Among 9 crystals that contain barium, which has a band gap of 5.712 eV, within 0.200 eV? We calculate the band gap for one candidate after another with HISS in the unnamed plane-wave code. All structures had been relaxed with HSE06 before these calculations were made.

For all candidates, the mean atomic mass is available beforehand:

| candidate | structure | mean atomic mass (u) |
|---|---|---|
| Ba2HfSe4 | I4/mmm | 109.9 |
| Ba2Sc3GaO8 | P3 | 43.4 |
| Ba2Al3FeO8 | P3 | 38.5 |
| Ba2GaFe3O8 | P3 | 45.7 |
| Ba3MoO6 | C2/m | 60.4 |
| Ba2ZnAsN | P2_1/m | 85.8 |
| BaSrGe2O6 | Fm-3m | 46.6 |
| BaY2NiO5 | Immm | 50.4 |
| Ba2GaIn3O8 | P3 | 58.3 |

Earlier results for crystals that contain barium show that those with a higher mean atomic mass mostly have a smaller band gap. This guides the choice of the next candidate.

1. Start with Ba2GaIn3O8. The result is 3.932 eV.
2. The result is below target, so a lower mean atomic mass is called for. Ba2Al3FeO8 has 38.5 u and comes out at 5.788 eV.

The result for Ba2Al3FeO8, 5.788 eV, satisfies the condition. The search ends after two runs.